The target here is a volume per atom of 29.309 Å³ for AlAs (zinc blende), accepted within 0.300 Å³. Runs at different values of the share of As replaced by Sb are calculated with PBEsol in VASP until one meets it. Calculations are possible at 0, 25, 50, 75 and 100 %. Settings in between these values are not covered.

The first run, at 0 %, gives 22.919 Å³.

With the first run at the edge of the available settings already too low, the search can only continue in one direction. It proceeds to 25 %, where the result is 24.439 Å³.

This is closer, but the target has not yet been reached. The next run continues in the same direction, at 75 %, and gives 27.632 Å³.

The change was in the right direction but too small. Moving further, to 100 %, gives 29.336 Å³.

The search is complete after four runs, because this value is within the tolerance.

From an interpolation between the calculated runs, the value of exactly 29.309 Å³ corresponds to about 99.6 %.